I ask which of 9 crystals that contain indium has a volume per atom of 31.7 Å³, within 0.8 Å³, and calculate the volume per atom one candidate at a time with PBE in VASP. For guidance, the table below gives the known mean atomic mass of each candidate.

```
candidate   structure  mean atomic mass (u)
GaIn2P3         P-3m1                    65
Al3InAs4        P-43m                    62
GaInSeS4       P4/mmm                    56
Al3InSb4        I-42m                    85
InO2            P-6m2                    49
InH3       Cu3Au type                    29
BaIn2As2         P2/m                   103
InAs           P4_322                    95
Al2InN3      P6_3/mmc                    35
```

For crystals that contain indium, earlier results indicate that the volume per atom is mostly larger where the mean atomic mass is higher. This guides my choice.

I start with InO2, whose volume per atom comes out as 13.9 Å³. Too low. A crystal with a higher mean atomic mass comes next, namely BaIn2As2 at 103 u, which gives 31.1 Å³. This crystal matches the target of 31.7 Å³ within the tolerance, so it is the one I was looking for. The search took two runs.